Which of 11 crystals that contain cobalt has a density of states at the Fermi level of 0.254 states/eV per atom, within 0.040 states/eV per atom? The density of states at the Fermi level is calculated with LDA (VWN) in FLEUR, one candidate at a time. Structural relaxation had been done earlier, with PBEsol. The mean atomic mass of each candidate is already known and is listed below.

| candidate | mean atomic mass (u) |
|---|---|
| Y2MnCoPb2 (P-4m2) | 117.7 |
| La2TiCoO6 (Fm-3m) | 48.1 |
| CoPt2Si6 (Immm) | 68.6 |
| TiCoCu2 (P4mm) | 58.5 |
| Gd2MnCoPb2 (P-4m2) | 140.5 |
| La2MnCoPb2 (P-4m2) | 134.3 |
| CoPd2Si6 (Immm) | 48.9 |
| HfVCoSi2 (I-4m2) | 68.9 |
| MnCo (P4/mmm) | 56.9 |
| Lu2TiCoO6 (Fm-3m) | 55.3 |
| Ta3Co3SiGe2 (P-6) | 99.2 |

In earlier results for crystals that contain cobalt, a higher density of states at the Fermi level is mostly found together with a higher mean atomic mass. This helps in picking the next candidate. Gd2MnCoPb2 is calculated first. Its density of states at the Fermi level is 1.023 states/eV per atom. This is too high, so a crystal with a lower mean atomic mass is next: HfVCoSi2, whose mean atomic mass is 68.9 u. It gives 0.680 states/eV per atom. The result is too high. Turning to a lower mean atomic mass, the next candidate is La2TiCoO6 (48.1 u), which gives 0.217 states/eV per atom. The search ends here, as this crystal is the one that was looked for.